Target for this search: a maximum zone-centre phonon frequency without LO shift of 336 cm⁻¹ for TiAl2Ag (P4/mmm), within 1 cm⁻¹, set by choosing the pressure. The runs are done with PBE in SIESTA. Runs are possible only at the following settings: 0, 1.5, 3, 4.5 and 6 GPa.

At 0 GPa, the first result is 327 cm⁻¹. Too low at the extreme setting means the remaining settings are all on one side. The next run uses 3 GPa and returns 339 cm⁻¹.

The results at 0 GPa and 3 GPa lie on either side of the target. A run at 1.5 GPa, between them, gives 336 cm⁻¹. Here the result falls within the tolerance around the target 336 cm⁻¹, and the search ends.